For GeP (single layer), the biaxial strain in its plane is sought at which the ionisation energy comes to 5.69 eV, with a tolerance of 0.01 eV. The runs are PBEsol calculations performed in GPAW. Within the present scheme, calculations are possible exclusively at -1, -0.5, 0, +0.5 and +1 %.

A first calculation at 0 % gives 5.64 eV.

The value falls short of the target. Since one run does not indicate the direction of change, a second calculation is made at +1 %. It gives 5.69 eV. The target, 5.69 eV, is thus reached within the tolerance after two runs.